**The band gap of crystals that contain magnesium and the search for a target value**

The task here is to find, among 11 crystals that contain magnesium, a crystal whose band gap is 5.0 eV within 0.2 eV. Each candidate is calculated in turn with PBE in CP2K. Before these calculations, the structures were relaxed with a different method, LDA.

As a guide, the following table lists the known mean atomic mass of each candidate.

\begin{tabular}{lr}
\hline
candidate & mean atomic mass (u) \\
\hline
MgSiO3 (Pbcn) & 20.08 \\
MgSiO3 (R-3) & 20.08 \\
Mg3Ag4Pt4Pb (Pmm2) & 124.33 \\
MgZnO2 (Fd-3m) & 30.42 \\
MgTiSnO5 (Cmc2\_1) & 33.86 \\
Mg3Al3Cd (Cm) & 38.04 \\
MgZnO2 (Cmmm) & 30.42 \\
MgTi2O5 (Cmcm) & 25.00 \\
Mg2Ti3SnO10 (Cm) & 29.43 \\
Mg2HfGeO6 (R3) & 39.57 \\
Mg3Hf3Tl2 (Amm2) & 127.14 \\
\hline
\end{tabular}

For crystals that contain magnesium, earlier results indicate that the band gap is mostly smaller where the mean atomic mass is higher. The choice of candidates follows this trend.

For Mg2HfGeO6, the first candidate, the calculation yields 4.3 eV. Since the value is too low, we choose MgTi2O5, which has a lower mean atomic mass of 25.00 u. The calculation yields 2.9 eV. With MgTi2O5 the value moves away from the target, which shows that the mean atomic mass is not the only factor. We carry on with the search. We are below the target, so a crystal with a lower mean atomic mass comes next. For MgSiO3 (Pbcn), with 20.08 u, the value is 4.9 eV. This is close enough to the target of 5.0 eV, so this is the crystal we set out to find.